Using PBE in GPAW 26.7.0, we compute the ionisation energy of 14 films with (110) faces one by one until a candidate reaches 6.063 eV within 0.200 eV. The table below gives the band gap of every candidate from earlier calculations.

| candidate | crystal structure | film | band gap (eV) |
|---|---|---|---|
| Mg2As2O7(110) | C2/m | 15.5 Å | 3.133 |
| HfGeTe4(110) | Cmc2_1 | 3.8 Å | 1.261 |
| Cs2CaZnBr6(110) | Fm-3m | 15.7 Å | 2.657 |
| K2SiHF5(110) | – | 12 Å, H at the surface | 4.737 |
| CsH(110) | CsCl type | 10.9 Å | 2.053 |
| YPbPSe(110) | P4/mmm | 8.9 Å | 0.147 |
| GaSb(110) | zinc blende | 4.4 Å | 0.937 |
| YScN2(110) | P4/mmm | 7.1 Å | 0.197 |
| Cs2GeF6(110) | Fm-3m | 13.0 Å | 5.795 |
| AlP(110) | zinc blende | 7.8 Å | 1.429 |
| ZrHfO4(110) | I4_1/a | 7.2 Å | 3.601 |
| NaAlAsI(110) | Fmmm | 11.7 Å | 0.649 |
| AlSb(110) | zinc blende | 4.4 Å | 1.437 |
| Na2S(110) | antifluorite | 9.3 Å | 2.269 |

In earlier results for films with (110) faces, crystals with a larger band gap mostly show a higher ionisation energy. The search relies on this trend.

The search begins with AlP(110), which yields 5.778 eV.

This is too low, so we turn to a crystal with a larger band gap: AlSb(110), with a band gap of 1.437 eV, gives 5.144 eV.

With AlSb(110), the value moves the wrong way, which shows that factors besides the band gap matter. We proceed with further candidates. Since the result is too low, the next candidate has a larger band gap. Na2S(110) (2.269 eV) gives 4.558 eV.

Contrary to the rule of thumb, Na2S(110) takes the value further from the target. The band gap evidently does not decide the outcome alone, and the search goes on. A larger band gap should raise the result, so we calculate ZrHfO4(110), with 3.601 eV, and find 5.934 eV.

This crystal is therefore the one we look for, and the search ends.